Using PBEsol in VASP 6.6.1, we search for the strain along a shortest lattice vector under uniaxial stress that gives Pt3TeSe4S (single layer) a band gap of 1.00 eV, within 0.01 eV. Only the settings -0.8, 0, +0.8 and +1.6 % were available for the calculations.

We start at +0.8 %, which gives 1.14 eV.

That is too high, and one run does not tell us which way to go, so a second run follows at -0.8 %. It gives 0.99 eV.

That is close enough to the target of 1.00 eV, and the search stops after two runs.